To locate the strain along [1-100] under uniaxial stress that brings the volume per atom of AlGaInSb3 (P3m1) to 30.87 Å³ (tolerance 0.03 Å³), we carried out a series of PBEsol calculations with Quantum ESPRESSO. Calculations are available only at the following settings: -2, -1, 0, +1 and +2 %.

An initial calculation at 0 % yields 30.75 Å³.

It is known that stretching a crystal usually gives it more volume. As the value so far was too low, the search moved to +1 %, where the result was 30.87 Å³. This lies within the tolerance of the target value, and the search therefore stops here.